### The strain along [001] under uniaxial stress at which AlIn5P6 (P-4m2) reaches the target band gap

This search looks for the strain along [001] under uniaxial stress at which the band gap of AlIn5P6 (P-4m2) equals 0.85 eV, with a tolerance of 0.01 eV. The calculations are done with PBE in VASP. The accessible settings are limited to -2.4, -1.2, 0, +1.2 and +2.4 %.

Starting at 0 %, the calculation returns 0.76 eV. This is too low, and one run does not show which direction to take. A second run at +1.2 % gives 0.71 eV. By a linear estimate from the two most recent runs, the target lies at about -2.2 %. At -2.4 %, the nearest available setting, the result is 0.85 eV. This is within the tolerance, and the search ends.